This search goes through 9 crystals with the half-Heusler structure, calculating the lattice parameter a of each in turn with SevenNet-l3i5 in SevenNet, until one reaches 5.5298 Å within 0.0200 Å.

Listed below: the known mean atomic mass of all candidates.

| candidate | mean atomic mass (u) |
|---|---|
| NbCoSi | 59.97 |
| HfPtSi | 133.89 |
| HfCoSi | 88.50 |
| HfAlPd | 103.96 |
| VFeSb | 76.18 |
| AlCoCu | 49.82 |
| RuSiGe | 67.26 |
| VNiSb | 77.13 |
| CoPtSi | 94.03 |

Among crystals with the half-Heusler structure, earlier results show that a higher mean atomic mass mostly goes with a larger lattice parameter a, and the choice follows this.

Starting with HfAlPd gives 6.1662 Å.

Since the result exceeds the target, AlCoCu follows, with a lower mean atomic mass of 49.82 u, and yields 5.5424 Å.

That matches the target of 5.5298 Å, so this is the crystal the search was looking for. Total: two runs.